### Locating a target volume per atom for Sr2ZnMoO6 (Fm-3m) by scanning the strain along [001] under uniaxial stress

For Sr2ZnMoO6 (Fm-3m), the strain along [001] under uniaxial stress giving a volume per atom of 11.92 Å³ within 0.01 Å³ is sought through LDA calculations in VASP. The accessible settings are limited to -2, -1, 0, +1 and +2 %.

We start at 0 % and obtain 12.00 Å³.

At this stage the result is too high. It is known that stretching a crystal usually gives it more volume. The search therefore moves to -2 %, which yields 11.92 Å³.

The result agrees with the target of 11.92 Å³ within the tolerance, and the search is complete.